Which of these 8 films that contain gold has a maximum atomic spin moment of 2.72 μB, within 0.10 μB? We find out by running PBE in GPAW 26.7.0 on one candidate at a time. The structures we start from come out of an earlier relaxation with PBEsol, not with the method used here.

The table below collects the density of states near the Fermi level of each candidate, as earlier calculations give it.

| candidate | crystal structure | film | DOS within 0.2 eV of the Fermi level (states/eV per atom) |
|---|---|---|---|
| MnAu2(001) | I4/mmm | 4.3 Å | 0.37 |
| Fe6AuPt(111) | – | 8 Å, Au at the surface | 1.09 |
| Ni2AgAu(110) | – | 8 Å, Au at the surface | 1.40 |
| Ni2AuPt(110) | – | 8 Å, Au at the surface | 1.39 |
| CoAu3Pd(100) | – | 8 Å, Co at the surface | 0.83 |
| Ni3AuPd2(100) | – | 13 Å, Au at the surface | 1.38 |
| Ni2Au3(111) | – | 12 Å, Ni at the surface | 1.44 |
| Mn2AlAu(110) | Pmmm | 4.5 Å | 0.92 |

We lean on a trend from earlier results. In films that contain gold, the ones with a higher density of states near the Fermi level mostly show a smaller maximum atomic spin moment, and that tells us where to look.

The first candidate is Mn2AlAu(110), which gives 3.45 μB. That is too high, so we pick a crystal with a higher density of states near the Fermi level: Fe6AuPt(111), at 1.09 states/eV per atom, which gives 2.72 μB. That is the one we want, so we stop the search after two runs.